### Screening films with (100) faces that contain cadmium for a wanted work function

Here there are 8 films with (100) faces that contain cadmium, and the goal is the one whose work function comes to 3.880 eV, within 0.010 eV. Each candidate is calculated separately with PBE, using the unnamed code. Here is the mean nearest-neighbour distance for each candidate, taken from earlier calculations:

```
candidate        crystal structure                     film  mean nearest-neighbour distance (Å)
CdCoCu4O6(100)                   –   8 Å, Cd at the surface                                1.925
Cd2Ag15Pd3(100)                  –  10 Å, Cd at the surface                                2.865
Hf4CdPt(100)                  C2/m                    5.8 Å                                2.872
Hf4CdPd(100)                  C2/m                    5.9 Å                                2.904
Hf3NbCdPt(100)                   –  12 Å, Nb at the surface                                2.777
Hf3TaCdPt(100)                   –  12 Å, Ta at the surface                                2.786
AlIn5Cd(100)                     –  12 Å, Cd at the surface                                3.083
ZrHf3CdPt(100)                   –  12 Å, Zr at the surface                                2.877
```

For films with (100) faces that contain cadmium, earlier results show that the mean nearest-neighbour distance and the work function mostly move in opposite directions, with a larger mean nearest-neighbour distance going along with a smaller work function, and that guides the search. We start with Hf3NbCdPt(100), and its work function comes out as 4.062 eV. We're above the target, so we pick AlIn5Cd(100), whose mean nearest-neighbour distance of 3.083 Å is larger. That gives 3.879 eV. With that result, close to 3.880 eV, this crystal is the one the search was looking for.